Pressure required for a given lattice parameter c of W2SO9 (Cmmm)

The objective is a lattice parameter c of 3.751 Å for W2SO9 (Cmmm), to within 0.002 Å, by adjusting the pressure. Each run is a PBE calculation in VASP 6.6.1. Only the following settings can be evaluated: 0, 1.5, 3 and 6 GPa.

The first run, at 0 GPa, gives 3.769 Å. The value so far is too high. Since pressure usually shortens the lattice parameters, the next run uses 1.5 GPa, which gives 3.760 Å. Drawing a straight line through the two most recent results gives an estimate of about 3.0 GPa. At 3 GPa, the nearest setting available, the value is 3.751 Å. The result agrees with the target of 3.751 Å within the tolerance, so no further runs are needed.